The aim is to find the strain along [0001] under uniaxial stress that brings the mean nearest-neighbour distance of GaIn3O6 (R3) to 2.0424 Å, within 0.0006 Å. This is done by a sequence of calculations with PET-MAD-S 1.6 in UPET 0.3.1. The settings open to calculation are restricted to -2.4, -1.2, 0, +1.2 and +2.4 %.

The starting point is 0 %, for which 2.0453 Å is found.

The value obtained so far is too high. Since stretching a crystal usually moves its atoms apart, the next run is made at -1.2 %, which gives 2.0422 Å.

This value lies within the tolerance of the target, so the search is concluded after two runs.

The setting at which exactly 2.0424 Å would be reached is estimated by interpolation between the runs as about -1.12 %.